The aim is to find the biaxial strain in the (001) plane at which the strain normal to the plane of BaS (rock salt) reaches -0.30 %, within 0.06 %. This is determined by calculations with PET-OMAD-S in UPET. No settings other than -2, -1, +1 and +2 % are accessible in the calculations.

The search was started at +2 %, where a value of -0.65 % was obtained. It is known that a crystal that is stretched in a plane usually gets thinner across it. Because the current value is too low, -1 % was chosen next, and it yielded 0.34 %.

From a straight line through the last two points, the target is expected at approximately +0.9 %, so the nearest available setting, +1 %, was used next, giving -0.33 %. The target of -0.30 % is thereby met within the tolerance, and the search was stopped.